Using PBE+D3(BJ) in SIESTA, we search for the biaxial strain in the (0001) plane at which the band gap of GaInSeS (P-6m2) equals 0.697 eV within 0.040 eV. Runs are possible only at -2, -1, 0, +1 and +2 %.

The first run, at 0 %, gives 0.535 eV. This is too low, and one run does not show which way to go, so a second run follows at -2 %. It gives 0.909 eV.

A straight line through the last two runs reaches the target at about -0.9 %. The nearest available setting, -1 %, gives 0.723 eV. The target, 0.697 eV, is met within tolerance. Search complete.